The question is which strain along [110] under uniaxial stress brings the volume per atom of IrO2 (rutile) to 10.393 Å³, within 0.010 Å³. Runs with r2SCAN in the unnamed plane-wave code are used to find it. The search is restricted to -3, -2, -1 and 0 %, since runs are possible at these settings alone.

The search begins at 0 %, which gives 10.611 Å³. It is known that stretching a crystal usually gives it more volume. With the current value too high, this fixes the side on which the next setting lies. The run at -1 % gave 10.539 Å³.

The last two runs suggest, by a linear estimate, a setting of about -3.0 %. The closest available one is -3 %. It gives 10.399 Å³. This value is within the tolerance. The search ends after three runs.

The table below lists every run described above, in the order in which it was made.

```
strain (%)  volume per atom (Å³)
0                         10.611
-1                        10.539
-3                        10.399
```